# Tuning the maximum gap near the Fermi level of MgAl2O4 (Cmcm) through the share of O replaced by S

To see where the maximum gap near the Fermi level of MgAl2O4 (Cmcm) comes to 5.14 eV within 0.10 eV, I varied the share of O replaced by S and calculated each case with r2SCAN in the unnamed plane-wave code. Any run I do has to be at one of 0, 2.5, 4.17 and 6.25 %, as no other settings are possible.

I started at 6.25 % and got 4.78 eV.

The value from my first run was too low, and that run had used the last setting available in that direction. That left one side only, so I tried 4.17 % and got 5.37 eV. I could not find a setting within the tolerance. The target, 5.14 eV, lies between what I got for 4.17 % and for 6.25 %, which are next to each other in the list. 4.17 % is closer, with 5.37 eV, and linear interpolation suggests the target would be reached near 5.0 %.